A worked example: the minimum direct gap of MgGeO3 (P4mm) as a function of the pressure

Using LDA in SIESTA, we will search for the pressure at which the minimum direct gap of MgGeO3 (P4mm) comes to 2.546 eV, allowing a deviation of 0.004 eV. In this tutorial, the only settings we can run are 0, 0.5, 1 and 1.5 GPa.

The first calculation, at 0 GPa, gives 2.455 eV. With the first run at the end of the range and its value too low, the settings on one side are all that is left. The run with 0.5 GPa gives 2.485 eV. Next, we draw a straight line through the last two points. It meets the target near 1.52 GPa, so we run at 1.5 GPa, the closest setting, and get 2.545 eV. Since this lies within the tolerance, no further runs are needed.

The table below lists every run described above, in the order in which it was made.

| pressure (GPa) | minimum direct gap (eV) |
|---|---|
| 0 | 2.455 |
| 0.5 | 2.485 |
| 1.5 | 2.545 |